Which of 11 crystals of space group Pm has a Young's modulus of 108 GPa, within 6 GPa? We calculate the Young's modulus for one candidate at a time, with PBE in VASP. The table below shows the mean nearest-neighbour distance for each candidate, taken from earlier calculations.

| candidate | mean nearest-neighbour distance (Å) |
|---|---|
| Al2Ga3InP6 | 2.3964 |
| AlInB2N4 | 1.6231 |
| Si5Ge2Sn | 2.4076 |
| Al3BP2N2 | 1.8727 |
| Al2AsP | 2.4092 |
| CsK3Ag2Bi2 | 3.2832 |
| SiGeSn2O8 | 1.9178 |
| AlGaIn2N4 | 1.9818 |
| ScAl2InN4 | 1.9571 |
| La2YScO6 | 2.1580 |
| Mg2ZnCdTe4 | 2.7557 |

The choice follows a trend from earlier results for crystals of space group Pm: a larger mean nearest-neighbour distance mostly comes with a lower Young's modulus. Candidate one is Mg2ZnCdTe4. The calculation gives 37 GPa. Too low. Al2Ga3InP6 has a smaller mean nearest-neighbour distance, 2.3964 Å. Its result is 114 GPa. This is within the tolerance of the target, and the search stops after two runs.